The question is at which strain along [001] under uniaxial stress the transverse strain of PtSn4 (Ccce) reaches 1.0 %, within 0.1 %. This is answered by calculations with r2SCAN in the unnamed code. Apart from -3, -1.5, +1.5 and +3 %, no settings are accessible to the runs.

The initial run was done at +3 % and yields -0.6 %.

The value so far is too low. Since a crystal that is stretched in one direction usually shrinks across it, the next run uses -1.5 %, which gives 0.5 %.

A straight line through the last two runs reaches the target at about -3.5 %. The nearest available setting is -3 %, which gives 1.0 %.

With this, the tolerance is satisfied and the search was stopped.